This experiment determines, with PBEsol in Quantum ESPRESSO, the biaxial strain in the (0001) plane at which AlIn6As2P5 (R3m) has a density within 0.01 g/cm³ of 4.57 g/cm³. Calculations can be carried out at the following settings only: -1.5, 0, +1.5 and +3 %.

Starting at 0 %, the calculation yields 4.77 g/cm³. At this stage the result is too high, and stretching a crystal usually lowers its density. Setting +3 % is therefore run next. It gives 4.58 g/cm³. With this result inside the tolerance, the search is concluded.